Sequential SevenNet-l3i5 calculations in SevenNet are used to identify, among 14 crystals of two elements, a crystal with a formation energy of -0.24 eV/atom within 0.03 eV/atom.

For each candidate, the mean nearest-neighbour distance is available from earlier calculations and is given in the table below.

| candidate | structure | mean nearest-neighbour distance (Å) |
|---|---|---|
| Co5Ni | P2/m | 2.47 |
| HfO2 | P4_2/nmc | 2.06 |
| CoPt | WC type | 2.66 |
| TaAg3 | Cu3Au type | 2.93 |
| FeIr3 | Cu3Au type | 2.69 |
| VPt2 | Immm | 2.71 |
| Fe3Pt2 | P4/mmm | 2.61 |
| Cu3Au7 | C2 | 2.71 |
| LaCo5 | P6/mmm | 2.54 |
| ZrTa | Cmmm | 2.95 |
| MnCo | WC type | 2.42 |
| MnS2 | Pa-3 | 2.29 |
| Mn2P | P-62m | 2.33 |
| NiB | Cmcm | 1.94 |

Among crystals of two elements, previous calculations indicate that those with a larger mean nearest-neighbour distance mostly have a higher formation energy, which is used to select the next candidate. The search starts with HfO2: -3.50 eV/atom. The result is too low. Next is a crystal with a larger mean nearest-neighbour distance: ZrTa, with 2.95 Å. It gives 0.20 eV/atom. Assuming a straight line through the last two results, the target lies at a mean nearest-neighbour distance of about 2.84 Å. TaAg3 (2.93 Å) is closest and yields 0.54 eV/atom. The rule of thumb fails for TaAg3, showing that mean nearest-neighbour distance is an incomplete guide. Further candidates are evaluated. Since the result is too high, the next candidate has a smaller mean nearest-neighbour distance. FeIr3, with 2.69 Å, gives -0.01 eV/atom. Linear estimate: mean nearest-neighbour distance of about 2.59 Å. Among the remaining candidates, Fe3Pt2 (2.61 Å) is nearest and yields -0.22 eV/atom. This crystal meets the criterion. The search ends after five runs.